# A worked search: ionisation energy across films with (10-10) faces

We have 13 films with (10-10) faces and want one whose ionisation energy is 5.815 eV, give or take 0.050 eV. The ionisation energy is calculated with VASP at the LDA level, one crystal at a time. The table below lists the band gap of each candidate, taken from earlier calculations.

| candidate | crystal structure | film | band gap (eV) |
|---|---|---|---|
| CdO(10-10) | wurtzite | 9.3 Å | 0.306 |
| Cd3Se2S(10-10) | – | 11 Å, S at the surface | 1.180 |
| GaAs(10-10) | wurtzite | 10.3 Å | 0.958 |
| RbFeMo2O8(10-10) | P-3m1 | 9.7 Å | 0.550 |
| InN(10-10) | wurtzite | 9.1 Å | 0.306 |
| GeS2(10-10) | P3_221 | 11.5 Å | 1.818 |
| GeSn(10-10) | wurtzite | 3.7 Å, H-capped | 1.275 |
| MgSn2Br6(10-10) | P-31m | 12.2 Å | 1.954 |
| AlN(10-10) | wurtzite | 8.0 Å | 2.602 |
| MgTe(10-10) | wurtzite | 15.8 Å | 2.403 |
| CdSe(10-10) | – | 11 Å, Se at the surface | 1.073 |
| AlInS3(10-10) | P6_3/mmc | 13.5 Å | 0.764 |
| B6AsP2N3(10-10) | P31m | 13.0 Å | 0.161 |

Earlier results for films with (10-10) faces show that those with a larger band gap mostly have a higher ionisation energy. We use this to guide our choice.

1. The first candidate is AlN(10-10). Its ionisation energy comes out as 5.896 eV.
2. That is too high, so we pick a crystal with a smaller band gap: MgTe(10-10), whose band gap is 2.403 eV. It gives 6.007 eV.
3. For MgTe(10-10), the result moved away from the target, not towards it. The band gap clearly does not tell the whole story, so the search goes on. We are above the target, so we go to GeS2(10-10), whose band gap is smaller at 1.818 eV. This gives 6.308 eV.
4. With GeS2(10-10), we have moved away from the target despite the rule of thumb. The band gap alone does not decide the result, and we carry on searching. Since the value is too high, we look for a smaller band gap. CdSe(10-10) has 1.073 eV, and its result is 5.799 eV.

That is close enough to the target of 5.815 eV, so the search ends with this crystal.